Which of 12 crystals that contain tellurium has a volume per atom of 28.13 Å³, within 0.40 Å³? We calculated the volume per atom with N12 in VASP, one candidate at a time. Below, each candidate is listed together with its known mean atomic mass.

| candidate | structure | mean atomic mass (u) |
|---|---|---|
| BeCu3Te4 | P-43m | 89 |
| CaPdTe | I4_1md | 91 |
| MgHgTe2 | I-42d | 120 |
| CdCu2PbTe4 | I-42m | 120 |
| ZnTe | wurtzite | 96 |
| PbTe | rock salt | 167 |
| In3AuP2Te2 | P-4m2 | 107 |
| Bi3As5Te6 | Pm | 126 |
| BeTe | NiAs type | 68 |
| BaPdTe | I4_1md | 124 |
| In3AgP2Te2 | P-4m2 | 96 |
| CdAg2SnTe3S | Cc | 108 |

The choice of candidates was guided by earlier results for crystals that contain tellurium, in which a higher mean atomic mass mostly goes with a larger volume per atom.

The first candidate, MgHgTe2, gives a volume per atom of 34.15 Å³.

As the result exceeds the target, we turned to a crystal with a lower mean atomic mass, namely BeCu3Te4 (89 u), which yields 23.84 Å³.

A straight line through the two most recent results meets the target at a mean atomic mass near 102 u. The nearest remaining candidate, In3AuP2Te2 with 107 u, gives 28.74 Å³.

Since the result is too high, ZnTe, whose mean atomic mass is lower at 96 u, was calculated next, giving 28.24 Å³.

This crystal thus satisfies the target of 28.13 Å³ within the tolerance and is the one sought.